### Selecting from crystals that contain lithium a crystal of given electronic permittivity

We seek, among 11 crystals that contain lithium, a crystal with an electronic permittivity of 2.6 to within 0.2. Each candidate is calculated in turn with LDA, using VASP.

The table below gives the band gap of every candidate, taken from earlier calculations.

```
candidate          band gap (eV)
Li2ZrMoO6 (R-3)              2.1
LiScO2 (P6_3/mmc)            3.8
LiTaO2 (P6_3/mmc)            1.9
NaLi2As (Heusler)            1.0
Li2SiO3 (Cmc2_1)             5.4
Li3PS4 (I-42m)               2.7
LiF (wurtzite)               7.8
LiNbO3 (R3c)                 3.4
Li2SeO3 (Cc)                 3.6
Li2MoSnO6 (R-3)              2.4
LiF (zinc blende)            7.9
```

Earlier results for crystals that contain lithium show that those with a larger band gap mostly have a lower electronic permittivity. This guides the choice among the candidates. We begin with LiTaO2, for which the calculation gives 7.7. Since the result exceeds the target, we turn to a larger band gap and take LiF (zinc blende), with 7.9 eV, which gives 1.9. A straight line through the last two results puts the target at a band gap of about 7.2 eV. Of the candidates left, LiF (wurtzite) comes nearest, with 7.8 eV, and it gives 1.9. Being too low, this points towards a smaller band gap. The candidate Li2SiO3, with a band gap of 5.4 eV, gives 2.7. With this value inside the tolerance, the crystal in question has been found.